The goal is a band gap of 1.693 eV, within 0.040 eV, and the candidates are 13 crystals that contain germanium. Calculations with GLLB-SC in GPAW are done for one candidate at a time. The crystal structures had been relaxed with r2SCAN+rVV10 before these calculations were run. The following table gives the mean atomic mass of every candidate. These values are known beforehand.

```
candidate          mean atomic mass (u)
Ge2P2Te5 (P-3m1)                     94
Ge4Te2SeS (Pm)                       82
Ge2TeSe (Pmc2_1)                     88
Ge2SeS (Pmc2_1)                      64
Pd2SiGeS6 (Cm)                       51
Ge4Te3Se (Pmc2_1)                    94
Ge2Sn2Te3Se (Pm)                    106
Ge7SnSe8 (Cm)                        79
Ge2SeS (P2_1/c)                      64
Ge3SnTeSe3 (Pm)                      88
Ge2Bi2Te5 (P-3m1)                   133
Ge4Se3S (Pm)                         70
GeH (P-3m1)                          37
```

Earlier results for crystals that contain germanium show that those with a higher mean atomic mass mostly have a smaller band gap. This guides the choice of candidates.

We start with Ge7SnSe8, which gives 1.486 eV.

Since the value is too low, the next choice is Ge4Se3S, with a lower mean atomic mass of 70 u. The result is 1.629 eV.

This is too low, so the next candidate has a lower mean atomic mass: Ge2SeS (Pmc2_1), whose mean atomic mass is 64 u. It gives 1.696 eV.

That value is close enough to 1.693 eV, so this crystal is the one sought, found after three runs.